**Finding a crystal with a set mean nearest-neighbour distance among crystals of space group P-3m1**

The question for this entry: which of 13 crystals of space group P-3m1 has a mean nearest-neighbour distance of 3.057 Å, within 0.040 Å? We calculate the mean nearest-neighbour distance with PBE in VASP, one candidate at a time. The candidates and their known mean atomic mass are listed in the table below.

```
candidate	mean atomic mass (u)
YNbTe2	109
ScAg3Bi2Se6	105
ZrTi2C3	37
YScMn2O6	34
Co3Ni2Pd	67
Al3CoNi2	43
ZnSn2Te3	114
MnNiP2	44
Ba3V2CdO9	51
TiCrTe2	89
TaNbC	95
GeSn3Sb4	114
LiTi2O3	25
```

A useful guide for crystals of space group P-3m1: in earlier results, a higher mean atomic mass mostly came with a larger mean nearest-neighbour distance. We choose candidates with this in mind.

First up is YScMn2O6, with a result of 1.983 Å. Below target, so we go to ZnSn2Te3, whose mean atomic mass is higher at 114 u. Result: 3.063 Å. That meets the target of 3.057 Å within the tolerance, and the search stops here.